SiO2 (I4/mmm): the biaxial strain in the (001) plane that gives a band gap of 5.27 eV within 0.01 eV is sought. Each run uses PBE in GPAW. The available settings are 0, +0.5, +1 and +1.5 %, and no others can be run.

The starting run, at 0 %, yields 5.30 eV. Starting at an end of the range gave a value that was too high. That leaves settings on one side only. The next run uses +0.5 % and gives 5.27 eV. Close enough to the target of 5.27 eV. Search finished.